The question is which of 13 crystals of three elements has a longitudinal speed of sound of 5.6 km/s, within 0.2 km/s. The longitudinal speed of sound is calculated one candidate at a time with PET-OMat-S in UPET 0.3.1.

The following table gives the mean atomic mass of all candidates. These values were available before the search.

| candidate | mean atomic mass (u) |
|---|---|
| SrZrSi2 (Amm2) | 58.75 |
| VWN2 (P6_3/mmc) | 65.70 |
| CrCo2Si (Heusler) | 49.49 |
| Fe2Te3Se (Pm) | 95.58 |
| ScAuTe2 (R3m) | 124.28 |
| Ga2CoTe4 (P-42m) | 101.25 |
| NiCuRu (P3m1) | 74.44 |
| SrZrN2 (R-3m) | 51.71 |
| GePb4C3 (P-4m2) | 117.18 |
| HfWSi (Ima2) | 130.14 |
| Ti3WO8 (C2/m) | 37.95 |
| Sc5InN6 (R32) | 35.30 |
| TiSiO4 (I-4m2) | 23.32 |

Within crystals of three elements, the mean atomic masses and longitudinal speeds of sound from earlier results mostly move in opposite directions. A higher mean atomic mass thus points to a lower longitudinal speed of sound. This guides which candidate is tried next.

We start with Fe2Te3Se. The calculation gives 5.0 km/s.

The target is higher than this result. A candidate with a lower mean atomic mass is therefore chosen. NiCuRu, at 74.44 u, gives 5.7 km/s.

This is the crystal that was looked for. No further candidates need to be checked.